# Setting the biaxial strain in the (111) plane to match a wanted minimum direct gap for AlAs (zinc blende)

The question here is at which biaxial strain in the (111) plane the minimum direct gap of AlAs (zinc blende) reaches 3.201 eV, within 0.030 eV. We answer it with rMGGAC calculations in VASP 6.6.1. Before these calculations, the crystal structures had been relaxed with r2SCAN. The settings available for a run are -2, -1, 0, +1 and +2 %, and nothing in between.

At 0 %, the first calculation comes out at 3.677 eV. This is too high. To find out which way the value moves, we make a second run at -2 % and get 3.746 eV. The last step went the wrong way, so we turn around and try +2 %, on the other side. It gives 3.211 eV. Since the value is within the tolerance, the workflow stops at this point.